The goal is a shear modulus of 102.44 GPa, within 3.00 GPa. The candidates are 10 crystals of three elements. We compute them one by one using PET-OMAD-S in UPET.

From earlier calculations, we already know the volume per atom of each candidate. Here they are.

```json
[
  {"candidate": "HfTaC2 (P-6m2)", "volume per atom (Å³)": 11.50},
  {"candidate": "LiIn2Pt (Heusler)", "volume per atom (Å³)": 17.27},
  {"candidate": "Si3Ge7C2 (Cm)", "volume per atom (Å³)": 17.92},
  {"candidate": "HfZnN2 (I4_1/amd)", "volume per atom (Å³)": 11.04},
  {"candidate": "In3SbAs2 (P3m1)", "volume per atom (Å³)": 30.31},
  {"candidate": "AlRu2W (Heusler)", "volume per atom (Å³)": 13.96},
  {"candidate": "InGeB (P6_3/mmc)", "volume per atom (Å³)": 18.63},
  {"candidate": "Sc5AlN6 (P31m)", "volume per atom (Å³)": 12.61},
  {"candidate": "Li8Se3S (Pm-3m)", "volume per atom (Å³)": 16.87},
  {"candidate": "Sc3PbS4 (Pm-3m)", "volume per atom (Å³)": 19.37}
]
```

Among crystals of three elements, earlier results link the two properties. A larger volume per atom mostly comes with a lower shear modulus. That guides the next choice.

Take AlRu2W first. It gives 59.03 GPa.

The result is too low, so the next volume per atom should be smaller. HfZnN2 has 11.04 Å³. It gives 102.56 GPa.

That result falls inside the tolerance. The search ends here with this crystal, after two runs.